Calculations with HSE06 in the unnamed code are run on 11 antimony-doped crystals that contain silicon, one after the other, until one has a substitution energy of 0.46 eV within 0.10 eV. The table below lists the distance to the site's neighbours of each candidate from earlier calculations.

```
candidate    crystal structure                      defect  mean distance to neighbours (Å)
CdCu2SiS4               Pmn2_1  Sb-doped, cell of 32 atoms                            2.491
Zr3Ti3SiGe2              P-62m  Sb-doped, cell of 54 atoms                            2.870
CdAg2SiS4               Pmn2_1  Sb-doped, cell of 32 atoms                            2.483
Nb3Si                    Pm-3n  Sb-doped, cell of 32 atoms                            2.930
TiSi                      Pnma  Sb-doped, cell of 32 atoms                            2.765
Pd2Si                    P-62m  Sb-doped, cell of 27 atoms                            2.708
Hf5Si3                P6_3/mcm  Sb-doped, cell of 32 atoms                            2.965
Nb5Si3                P6_3/mcm  Sb-doped, cell of 32 atoms                            2.883
Y5Si3                 P6_3/mcm  Sb-doped, cell of 32 atoms                            3.266
Zr5Si3                P6_3/mcm  Sb-doped, cell of 48 atoms                            2.991
MgCu2SiS4               Pmn2_1  Sb-doped, cell of 32 atoms                            2.489
```

Earlier results for antimony-doped crystals that contain silicon show that those with a larger distance to the site's neighbours mostly have a lower substitution energy. This guides the choice.

1. The first candidate is Sb-doped CdCu2SiS4. Its substitution energy comes out at 2.89 eV.
2. The value is above the target, so we pick a larger distance to the site's neighbours. Sb-doped TiSi has 2.765 Å and gives 5.43 eV.
3. For Sb-doped TiSi, the value moved the wrong way. The distance to the site's neighbours is therefore not the only factor. The search goes on. To bring the value down, a crystal with a larger distance to the site's neighbours is chosen. This is Sb-doped Y5Si3 (3.266 Å), which gives −0.80 eV.
4. Too low. Next is Sb-doped Zr5Si3, whose distance to the site's neighbours is smaller at 2.991 Å. The result is 0.37 eV.

This crystal is the one that was looked for.